This entry follows a search among 10 crystals of 5 elements for a band gap of 3.062 eV, to within 0.100 eV. Each candidate was calculated in turn with PBEsol in GPAW. Previous calculations already provide the mean nearest-neighbour distance for all candidates. They are collected in the table.

| candidate | mean nearest-neighbour distance (Å) |
|---|---|
| Y4HfTi2SnO14 (C2/m) | 2.04 |
| LiY3TeSeS3 (P-6) | 2.51 |
| Ni3PdPt2SiGe2 (Pm) | 2.36 |
| AlGaTeSeS (Cc) | 2.38 |
| Sn4Pb4TeSe3S4 (R3m) | 2.91 |
| CaTiSnPbO6 (F-43m) | 2.12 |
| InNi2Au2Pd2Ge (P3m1) | 2.58 |
| ZnHgSnSeS3 (P1) | 2.39 |
| TaNbIr4Mo2Si4 (Pm) | 2.44 |
| BaSrZrHfO6 (P4/mmm) | 2.24 |

For crystals of 5 elements, previous calculations suggest a simple rule: where the mean nearest-neighbour distance is larger, the band gap is mostly smaller. The next candidate is picked accordingly. Starting with AlGaTeSeS, the calculated band gap is 1.807 eV. The value falls short, which points to a crystal with a smaller mean nearest-neighbour distance. Next is CaTiSnPbO6 (2.12 Å), giving 3.015 eV. That settles it. This crystal is the one looked for, after two runs in total.